This search covers 12 crystals that contain gallium. The target is a formation energy of -2.45 eV/atom, within 0.08 eV/atom, and each candidate gets its own SevenNet-0 run in SevenNet.

Here is the volume per atom of each candidate, taken from earlier calculations.

```
candidate           volume per atom (Å³)
Sc4AlGaN6 (P4/mmm)                10.743
La2AlGaO6 (C2/m)                  11.655
GaInO3 (R3m)                      12.688
ScGa2InN4 (P2/m)                  11.164
AlGaO3 (R3m)                       9.868
Al5GaAs6 (P3m1)                   23.544
Al3GaAs2P2 (Pm)                   22.183
Al2Ga5SbAs6 (R3m)                 24.601
LiGaS2 (Pna2_1)                   20.571
MnGa (P4/mmm)                     13.475
Ga2O3 (C2/m)                      10.960
Ga7As6P (R3m)                     23.321
```

Earlier results show a trend for crystals that contain gallium. A larger volume per atom usually comes with a higher formation energy. We choose candidates with this in mind.

For Al3GaAs2P2, the first candidate, the formation energy is -0.52 eV/atom. Since the result is too high, the next candidate has a smaller volume per atom: AlGaO3, at 9.868 Å³, giving -2.42 eV/atom. That is the crystal we were after. The search ends.